The search covers 11 crystals that contain antimony. Target: an effective hole mass of 0.265 mₑ, within 0.020 mₑ. Each candidate is calculated in turn, with r2SCAN in VASP 6.6.1.

Earlier calculations give the band gap of each candidate:

| candidate | structure | band gap (eV) |
|---|---|---|
| Ca8BiSb3O2 | Amm2 | 1.3 |
| CsRbAgSbCl6 | F-43m | 1.6 |
| Zn2Ge2SbAsP2 | P1 | 0.8 |
| K2CuSb | Cmcm | 1.3 |
| BaSbH | R3m | 0.7 |
| AlGa4Sb2As3 | Cm | 0.7 |
| BiSbO4 | Cmmm | 1.3 |
| GaIn2SbP2 | P3m1 | 0.4 |
| Al5Sb3Te3 | Pmm2 | 1.2 |
| Al2SbAs | Pmn2_1 | 1.1 |
| Al3GaSb3P | Pm | 0.7 |

Earlier results for crystals that contain antimony show a trend. Those with a larger band gap mostly have a larger effective hole mass. This guides the choice. First up: CsRbAgSbCl6, with a calculated effective hole mass of 0.395 mₑ. The value lies above the target. A candidate with a smaller band gap is needed. Ca8BiSb3O2, at 1.3 eV, gives 0.282 mₑ. This is the crystal sought. The search ends.